The pressure at which the lattice parameter a of HfSnSO2 (P4/mmm) reaches 4.017 Å within 0.002 Å is sought. It is determined by PBEsol calculations with VASP. Calculations can be carried out only at 0, 2, 4 and 6 GPa.

Starting at 4 GPa, the result is 4.030 Å. It is known that pressure usually shortens the lattice parameters. With the current value too high, 6 GPa was therefore chosen next, and 4.017 Å was obtained. This is within the tolerance, and the search ends.